### Finding the biaxial strain in the (001) plane that gives Mg3Sc2Al3InO12 (Cm) a chosen band gap

The band gap of Mg3Sc2Al3InO12 (Cm) is to be brought to 4.236 eV, within 0.007 eV, by choosing the biaxial strain in the (001) plane. r2SCAN+rVV10 calculations in VASP are used. All structures were first relaxed with r2SCAN. The values were then calculated on these structures. Calculations are available only at 0, +0.5, +1 and +1.5 %.

The first run, at 0 %, gives 4.329 eV. A result that is too high at an extreme setting leaves settings on one side only. The search therefore continued with +0.5 %. This run gave 4.286 eV. The last two runs define a straight line. It meets the target at about +1.08 %. The next run is at +1 %, the nearest setting. The result is 4.240 eV. The value is within the tolerance of the target, so the search stopped.